The task is to find the biaxial strain in the (001) plane that brings the mean nearest-neighbour distance of SrNbO3 (cubic perovskite) to 2.188 Å, within 0.002 Å. Each run is a calculation with PBE in VASP 6.6.1. Only the settings -2.25, -1.5, -0.75 and 0 % are available for the calculations.

Start with a run at −2.25 %. This gives 2.165 Å. We have a value that is too low. It is known that stretching a crystal usually moves its atoms apart. That points the search toward −1.5 %. With −1.5 % we obtain 2.176 Å. We draw a straight line through the last two results. It meets the target near −0.68 %. We run at −0.75 %, the closest setting, and get 2.188 Å. That is close enough to 2.188 Å. No further run is needed.